To establish the share of Hf replaced by Re at which the film height of HfSeS (single layer) equaled 3.240 Å to within 0.001 Å, a series of MACE-MPA-0 calculations was run in MACE. Only the settings 0, 33.3, 66.7 and 100 % were available for the calculations.

We started at 66.7 % and obtained 3.219 Å. The result fell short of the target. Since one run could not indicate the direction, a further run followed at 100 %, which gave 3.019 Å. The last step went in the wrong direction, so the next run was made on the other side, at 33.3 %. It gave 3.238 Å. The previous step moved toward the target without reaching it. A run further along, at 0 %, yielded 3.240 Å. The target of 3.240 Å was thus met within the tolerance, and no further runs were made.